The share of P replaced by As that gives B2PN (R3m) a chosen volume per atom

Runs with GFN1-xTB in tblite determine the share of P replaced by As at which B2PN (R3m) has a volume per atom of 9.58 Å³, within 0.04 Å³. Runs are possible at 0, 25, 50, 75 and 100 % only.

A first run at 25 % returns 9.18 Å³. Too low so far. Since one run cannot show the direction, the search tries 50 % next, which gives 9.37 Å³.

A linear estimate from the last two runs puts the target near 78 %. The run at 75 %, the closest setting available, gives 9.56 Å³. The run at 75 % meets the target of 9.58 Å³ with 9.56 Å³, after three runs in all.